Which of the crystals that contain cadmium has the wanted Young's modulus?

Task: which of 8 crystals that contain cadmium has a Young's modulus of 23.38 GPa, within 2.00 GPa? We calculate the Young's modulus with rVV10 in VASP 6.6.1, one candidate at a time.

The table below shows the volume per atom for each candidate. These values come from earlier calculations.

| candidate | volume per atom (Å³) |
|---|---|
| CdCoSe2 (P-4m2) | 24.4 |
| CdI2 (CdI2 type) | 36.8 |
| CdNiCl4 (C2/m) | 22.4 |
| CdI2 (R-3m) | 36.8 |
| CdPbS2 (P4/mmm) | 24.4 |
| CdCl2 (R-3m) | 25.3 |
| CdSnS2 (P4/mmm) | 23.3 |
| Al2Cd2Se5 (P-3m1) | 25.6 |

Among crystals that contain cadmium, the Young's modulus is mostly lower where the volume per atom is larger. This is known from earlier results. We choose candidates with it in mind.

1. For CdSnS2, the first candidate, the Young's modulus is 75.07 GPa.
2. The value is above the target. So the next crystal should have a larger volume per atom. CdI2 (CdI2 type) has 36.8 Å³, and it gives 22.40 GPa.

This matches the target of 23.38 GPa. The search ends here.